# Search over pressure for a set Fermi velocity in Sb (Pm-3m)

Aim: find the pressure at which Sb (Pm-3m) has a Fermi velocity of 16.026 ×10⁵ m/s, within 0.020 ×10⁵ m/s. The runs use WC in Quantum ESPRESSO. The set-up allows 0, 1.5, 3, 4.5 and 6 GPa only, so any answer has to come from one of these.

The first run, at 1.5 GPa, gives 15.913 ×10⁵ m/s. The result falls short of the target, but one run alone says nothing about the direction, so 3 GPa is tried next and gives 16.038 ×10⁵ m/s. That is near enough to 16.026 ×10⁵ m/s. Search finished after two runs.